### Estimated Vickers hardness as a selection criterion for crystals that contain boron

Problem: from 10 crystals that contain boron, find a crystal with an estimated Vickers hardness of 6.31 GPa (tolerance 0.50 GPa). The estimated Vickers hardness is computed with SevenNet-0 in SevenNet for one candidate at a time.

Earlier calculations have already determined the bulk modulus of each candidate. These values are listed here.

<table>
<tr><th>candidate</th><th>structure</th><th>bulk modulus (GPa)</th></tr>
<tr><td>B2SbAs</td><td>P-4m2</td><td>122.1</td></tr>
<tr><td>GaB3As4</td><td>Pmm2</td><td>100.4</td></tr>
<tr><td>Al4BP5</td><td>Cm</td><td>98.1</td></tr>
<tr><td>AlGaB2N4</td><td>P3m1</td><td>257.7</td></tr>
<tr><td>Al4BSb2As3</td><td>Imm2</td><td>71.1</td></tr>
<tr><td>Al2B3Sb5</td><td>Imm2</td><td>78.0</td></tr>
<tr><td>Al4BAs5</td><td>Imm2</td><td>71.0</td></tr>
<tr><td>Al3BAs2P2</td><td>Pm</td><td>81.9</td></tr>
<tr><td>Al5B3N8</td><td>Pm</td><td>238.7</td></tr>
<tr><td>B6Sb5As</td><td>P3m1</td><td>118.9</td></tr>
</table>

Earlier results for crystals that contain boron show that those with a higher bulk modulus mostly have a higher estimated Vickers hardness. This guides the choice of candidates.

The calculation for Al4BP5, the first candidate, gives an estimated Vickers hardness of 5.60 GPa. The last value is too low. Choosing a higher bulk modulus leads to GaB3As4, with a bulk modulus of 100.4 GPa, which gives 6.58 GPa. Since this value is within the tolerance of the target, the crystal is the one sought, found after two runs.